Calculations with PBEsol in GPAW are used to find out at which strain along [0001] under uniaxial stress the transverse strain of ScTiC2 (R-3m) equals 0.65 %, within 0.06 %. Only the following settings are available for runs: -2, -1, +1 and +2 %.

Starting at +2 %, we find −0.56 %.

The value so far is too low. Since a crystal that is stretched in one direction usually shrinks across it, the next setting should be +1 %. The run at +1 % gives −0.29 %.

The linear estimate from the last two runs is about −2.5 %. The nearest setting we can use is −2 %, and it yields 0.62 %.

This result is close enough to the target of 0.65 %, and we stop here after three runs.

Here is the full list of runs from this exercise, kept in the order of calculation.

```
strain (%)  transverse strain (%)
2                           −0.56
1                           −0.29
−2                           0.62
```